### Locating a wanted volume per atom among crystals of space group Immm

This section seeks, among 12 crystals of space group Immm, a crystal whose volume per atom equals 23.6 Å³ to within 0.6 Å³, with each candidate calculated in turn using MACE-MPA-0 as implemented in MACE 0.3.16.

The mean atomic mass of each candidate is already known and is listed in the table below.

```
candidate  mean atomic mass (u)
In3Pd                    112.72
Ce2ZrO6                   51.94
Li2CuO2                   21.88
Co2PtSi6                  53.50
Ti3V2N5                   31.55
Sn5SeS4                   80.08
Cd5SeS4                   76.93
Sr3Ni2O5                  46.02
YSc2Sb3                   90.68
Nb2WCN2                   68.28
YSc2N3                    36.81
TiGe3O8                   32.81
```

The choice of candidates is guided by earlier results for crystals of space group Immm, in which the volume per atom is mostly larger where the mean atomic mass is higher.

The first crystal calculated is Nb2WCN2, which gives 10.8 Å³. The result is too low, so a candidate with a higher mean atomic mass is needed, and In3Pd, at 112.72 u, gives 23.4 Å³. With this result, the crystal in question is identified as the one that was sought, after two runs in total.